Finding the biaxial strain in the (0001) plane at which TiSn3Te4S4 (R3m) reaches a set mean nearest-neighbour distance

For TiSn3Te4S4 (R3m), the mean nearest-neighbour distance depends on the biaxial strain in the (0001) plane. Runs with PET-OMat-S in UPET find the biaxial strain in the (0001) plane that gives 2.6444 Å, within 0.0004 Å. The available settings are -2.4, -1.6, -0.8 and 0 %. No other setting can be run.

Run 1 is at −2.4 %. It gives 2.6359 Å. Result so far: too low. From physics, stretching a crystal usually moves its atoms apart. The search therefore continues with −0.8 %, which gives 2.6412 Å.

A linear estimate from the last two runs gives about +0.17 %. The run is made at 0 %, the nearest setting. Result: 2.6446 Å. This is close enough. The search stops.

All runs described above are given below, in order.

| strain (%) | mean nearest-neighbour distance (Å) |
|---|---|
| −2.4 | 2.6359 |
| −0.8 | 2.6412 |
| 0 | 2.6446 |